At which pressure does the density of NaLiMn4S8 (F-43m) reach 3.73 g/cm³, within 0.03 g/cm³? We answer this with MACE-MPA-0 calculations in MACE. Calculations are available only at 0, 5, 10 and 15 GPa.

A first calculation at 0 GPa yields 3.27 g/cm³.

The value is too low. Since pressure raises the density, the next setting is 10 GPa, which gives 3.71 g/cm³. This satisfies the tolerance, and the search is complete after two runs.